This search looked for a crystal among 13 crystals that contain bismuth with a mean nearest-neighbour distance of 3.11 Å, within 0.05 Å. The mean nearest-neighbour distance was computed one candidate at a time, with LAK in VASP 6.6.1. The following table lists the candidates with their mean atomic mass, which did not need to be calculated.

| candidate | structure | mean atomic mass (u) |
|---|---|---|
| TaRuBi | half-Heusler | 163.67 |
| ScBiO3 | R3c | 60.39 |
| Sr2BiSbO6 | C2/m | 60.20 |
| K2Ca2BiAs | P4mm | 73.71 |
| AlInBi2 | P-4m2 | 139.94 |
| LaTi2BiO6 | P4/mmm | 53.96 |
| B3BiO6 | C2 | 33.74 |
| Ca3BiN | Pm-3m | 68.64 |
| RbMnBi | P4/nmm | 116.46 |
| Zr5Bi3As | P6_3/mcm | 128.66 |
| Ba3Ca3InBiO2 | P-4m2 | 88.80 |
| BiSe | rock salt | 143.98 |
| CuBiO2 | Immm | 76.13 |

Among crystals that contain bismuth, a higher mean atomic mass had mostly come with a larger mean nearest-neighbour distance in earlier results, so this trend was followed when picking candidates.

For the first candidate, ScBiO3, the mean nearest-neighbour distance was 2.12 Å.

To bring the value up, a candidate with a higher mean atomic mass was needed. The choice was Zr5Bi3As, at 128.66 u, and its result was 2.94 Å.

A linear estimate based on the last two results gave a mean atomic mass of about 142.81 u. The closest remaining candidate, BiSe at 143.98 u, gave 3.14 Å.

This matched the target of 3.11 Å, and the search was stopped.